The question here is which of 11 crystals that contain gallium has a band gap of 1.74 eV, within 0.07 eV. The band gap is calculated one candidate at a time with PBEsol in ABINIT 10.8.3.

The formation energy of each candidate is already known from earlier calculations and is listed in the table below.

| candidate | structure | formation energy (eV/atom) |
|---|---|---|
| Al2GaP3 | Cc | −0.52 |
| GaIn3SbP3 | Pmm2 | −0.16 |
| Ga6SbP5 | P3m1 | −0.30 |
| Ga2CdTe4 | I-4 | −0.33 |
| Ga3SbAsP | Cm | −0.25 |
| YScGaN3 | I4mm | −1.27 |
| Ga6PN5 | Cm | −0.44 |
| GaN | WC type | 0.30 |
| ScAl3Ga4P8 | Fmm2 | −0.51 |
| LiGaO2 | P4_12_12 | −2.06 |
| Ga2AsN | Pmn2_1 | −0.26 |

Earlier results for crystals that contain gallium show that those with a higher formation energy mostly have a lower value of the band gap. This was used to guide the choice of candidates. For the first candidate, Ga6SbP5, the calculated band gap is 0.00 eV. The value is too low. The next choice is therefore YScGaN3, which has a lower formation energy of −1.27 eV/atom, and its result is 0.63 eV. Since the result is below the target, a crystal with a lower formation energy is chosen next. This is LiGaO2, whose formation energy is −2.06 eV/atom, and it gives 3.30 eV. At this point the search has to end. The results so far, read together with the rule we followed, point to a formation energy somewhere between −2.06 eV/atom and −1.27 eV/atom, but there is no candidate left to try in that interval. Of the three runs, the one for YScGaN3 came nearest, giving 0.63 eV.